# Screening crystals that contain cobalt for a target formation energy

Which of these 11 crystals that contain cobalt comes to a formation energy of -0.364 eV/atom within 0.030 eV/atom? Candidates are taken one at a time, with PBE calculations in GPAW. For each candidate, the mean nearest-neighbour distance from previous calculations is listed below.

```
candidate    structure  mean nearest-neighbour distance (Å)
Mn2Co3Ni3         P4mm                                2.494
CoCu2Sn         P4/mmm                                2.635
Ti3Co3SiGe2      P-62m                                2.450
CoIrSiGe          P2_1                                2.400
CoPt3Si3Ge          Pm                                2.405
AlCoAgPt          P4mm                                2.594
MnZnCo2F8           Pm                                2.053
Fe3Co2Ni         P-3m1                                2.462
Co2NiCu4Pt        P4mm                                2.530
Li2HfCoP2        P-4m2                                2.537
Co3IrSi3Ge          R3                                2.366
```

Among crystals that contain cobalt, a larger mean nearest-neighbour distance has mostly gone with a higher formation energy in earlier results. The search uses this as a guide.

We begin with Fe3Co2Ni. Its formation energy is calculated as -0.009 eV/atom.

As the result is above the target, the next candidate should have a smaller mean nearest-neighbour distance. CoIrSiGe, at 2.400 Å, comes out at -0.346 eV/atom.

This crystal meets the target of -0.364 eV/atom, so no further candidates need checking.